To find the strain along [010] under uniaxial stress that gives Al5GaSb4P2 (Cm) a mean nearest-neighbour distance of 2.5471 Å (within 0.0005 Å), I ran UPET with PET-OMat-S at several settings. Keep in mind that the settings are limited to 0, +1.5, +3 and +4.5 %.

At 0 %, the result was 2.5427 Å. The value so far is too low. We know that stretching a crystal usually moves its atoms apart. So I tried +3 % next. It gives 2.5502 Å. From the last two runs, a linear estimate gives roughly +1.8 %. So I ran +1.5 %, the nearest setting. That gave 2.5470 Å. This lies within the tolerance of the target. The search took three runs.